## Progress on screening crystals that contain gallium by band gap

The aim here is to find, among 13 crystals that contain gallium, one with a band gap of 0.56 eV to within 0.07 eV. Each candidate gets its own PBE+D3 calculation in SIESTA, one after the other. Here is the mean nearest-neighbour distance of every candidate, as found in earlier calculations.

| candidate | mean nearest-neighbour distance (Å) |
|---|---|
| Ga3In2Sb5 (C2) | 2.72 |
| GaCuO2 (P6_3/mmc) | 1.91 |
| AlGa3SbP3 (Pmm2) | 2.42 |
| GaIn3Sb2AsP (Pmm2) | 2.62 |
| ZnGa2Te4 (Ama2) | 2.64 |
| Lu2AlGaO6 (R3) | 1.98 |
| Al3GaP4 (P-43m) | 2.38 |
| Ga2SbAs (P-4m2) | 2.56 |
| AlGa4Sb5 (I-4) | 2.68 |
| Ga3In2N5 (C2) | 2.01 |
| AlGa3In2As6 (P31m) | 2.51 |
| Ga2CdTe4 (I-4) | 2.70 |
| GaInSb2 (P-4m2) | 2.75 |

Among crystals that contain gallium, a larger mean nearest-neighbour distance has mostly gone with a smaller band gap in earlier results, so that is our guide here. The first candidate is GaIn3Sb2AsP, and it gives 0.00 eV. Since we fell short, the next candidate is AlGa3In2As6, whose mean nearest-neighbour distance is smaller at 2.51 Å. It comes out at 0.00 eV. The result is below the target, so the next pick has a smaller mean nearest-neighbour distance. That is Al3GaP4, with 2.38 Å, and it gives 1.63 eV. The straight line through the last two results reaches the target at a mean nearest-neighbour distance of about 2.47 Å, so AlGa3SbP3, with 2.42 Å, is next. It comes out at 0.54 eV. So this is the crystal we were looking for, and the search ends after four runs.